Among 10 crystals that contain selenium, find one with a density of 6.136 g/cm³ (tolerance 0.090 g/cm³). Calculations: LDA in VASP 6.6.1, one candidate per run.

The table gives the mean atomic mass, known beforehand for all candidates.

```
candidate     structure  mean atomic mass (u)
BeSe2              C2/c                  55.7
Li2Se      antifluorite                  31.0
ZrSe3            P2_1/m                  82.0
CaSe          NiAs type                  59.5
SnSe        zinc blende                  98.8
GeSe               Pnma                  75.8
CdSe           wurtzite                  95.7
SnPbSe2            R-3m                 121.0
SnSe2            rutile                  92.2
PbSe        zinc blende                 143.1
```

For crystals that contain selenium, previous calculations show mean atomic mass and density mostly rising together: a higher mean atomic mass, a higher density. The choice follows from that. The first candidate is GeSe, with a density of 5.890 g/cm³. As the value fell short of the target, ZrSe3, whose mean atomic mass is higher at 82.0 u, was calculated next and gave 6.150 g/cm³. So this one matches 6.136 g/cm³, and the search ends here.